The question is which of the 11 crystals of space group Cmmm reaches a formation energy of -1.07 eV/atom within 0.10 eV/atom. Each candidate gets its own calculation with MACE-MPA-0 in MACE. Earlier calculations give the mean nearest-neighbour distance for each candidate. They are listed below.

```
candidate,mean nearest-neighbour distance (Å)
TaCo2Mo,2.6602
TiW,2.7468
TiCO4,1.7497
NbAlO4,1.9578
HfTiTe4,2.7672
NbMo,2.7708
BiSbSeO2,2.4555
HfTiC,2.1793
HfCrN,2.0240
TaW5,2.7480
Sr3HfTa2O9,2.2034
```

Earlier results for crystals of space group Cmmm show that a larger mean nearest-neighbour distance mostly goes with a higher formation energy. This guides the choice among the candidates.

The search starts with TaCo2Mo, whose formation energy is -0.03 eV/atom. The value is too high. So the next pick is Sr3HfTa2O9, whose mean nearest-neighbour distance is smaller, at 2.2034 Å. It gives -3.17 eV/atom. A straight line through the last two results reaches the target at a mean nearest-neighbour distance near 2.5089 Å. The closest candidate still left is BiSbSeO2 (2.4555 Å), which gives -1.04 eV/atom. This crystal matches the target. The search ends after three runs.